Finding a crystal with a chosen band gap among crystals that contain cadmium

We search 12 crystals that contain cadmium for a band gap of 0.620 eV, allowing 0.100 eV either way. One candidate at a time, the band gap is calculated with GLLB-SC in GPAW. For the geometry, we relied on structures that had already been relaxed with PBE. The following table gives the known mean atomic mass for every candidate.

| candidate | structure | mean atomic mass (u) |
|---|---|---|
| Cd2SeSO8 | Amm2 | 39 |
| Zn2CdSeS2 | Imm2 | 64 |
| CdAs | Pbca | 94 |
| KCdCO3F | P-6m2 | 33 |
| Zn3CdHg2Se6 | Cm | 99 |
| Cd2SeS | Ima2 | 84 |
| ZnCd3SeS3 | P3m1 | 72 |
| ZnCdO2 | Cm | 52 |
| Zn3CdO4 | Cm | 47 |
| K4CdP2 | R-3m | 47 |
| Zn3CdSe4 | Pmm2 | 78 |
| Cd6Se5S | P3m1 | 92 |

Earlier results for crystals that contain cadmium show that those with a higher mean atomic mass mostly have a smaller band gap. We use this to guide the choice among the candidates.

The first candidate is Cd2SeS, and its band gap comes out at 1.623 eV. Too high. The next candidate should have a higher mean atomic mass, so we pick Zn3CdHg2Se6, with 99 u, and get 0.591 eV. This is the crystal that meets the target, found after two runs.